Which of 12 crystals of space group P-31m has a formation energy of -2.3950 eV/atom, within 0.0600 eV/atom? Candidates are calculated one at a time with PBEsol in Quantum ESPRESSO. The candidates and their known mean atomic masses are listed below.

\begin{tabular}{lr}
\hline
candidate & mean atomic mass (u) \\
\hline
NiAs2O6 & 33.8 \\
W2N & 127.2 \\
CdP2O6 & 30.0 \\
Zr10Pb7 & 139.0 \\
CrAs2O6 & 33.1 \\
MnAs2O6 & 33.4 \\
CdSb2O6 & 50.2 \\
CrIn2O6 & 42.0 \\
LiInPb2O6 & 63.2 \\
CdAs2O6 & 39.8 \\
Zr4Al2CN & 55.6 \\
GaSiO3 & 29.2 \\
\hline
\end{tabular}

Earlier results for crystals of space group P-31m show that those with a higher mean atomic mass mostly have a higher formation energy. This guides the choice among the candidates.

The first calculation, for W2N, gives -0.1805 eV/atom. Since the value is too high, GaSiO3 is taken next for its lower mean atomic mass of 29.2 u. The result is -2.3684 eV/atom. The result agrees with the target of -2.3950 eV/atom within the tolerance. This crystal is the one looked for.